For AlRu (CsCl type), we search for the biaxial strain in the (001) plane that brings the density to 7.90 g/cm³. A result within 0.02 g/cm³ counts as a match. The method is MACE-MPA-0, and the program is MACE. Only the following settings are possible for the runs: -2, -1, 0, +1 and +2 %.

At 0 %, the first run gives 7.80 g/cm³. The result was too low, so the setting had to change. From physics, stretching a crystal usually lowers its density. This points to -2 %, which gave 8.01 g/cm³. A straight line through the last two runs reaches the target at about -1.0 %. The nearest setting we can use is -1 %. It gives 7.91 g/cm³. That is close enough to the target of 7.90 g/cm³. The search stops here.